Here the task is to tune the strain along [111] under uniaxial stress until the transverse strain of TiV2 (cubic Laves) is -0.38 %, within 0.08 %. The runs are done with PET-OMat-S in UPET. You can only run the calculation at the following settings: -1.5, -0.75, +0.75 and +1.5 %.

Starting at -1.5 %, we obtain 0.77 %. At this point the result is too high, and a crystal that is stretched in one direction usually shrinks across it. The search therefore continues with -0.75 %, which yields 0.39 %.

A straight line through the last two runs reaches the target at about +0.77 %. The nearest available setting is +0.75 %, which gives -0.37 %. That meets the target of -0.38 % within the tolerance, and the search ends.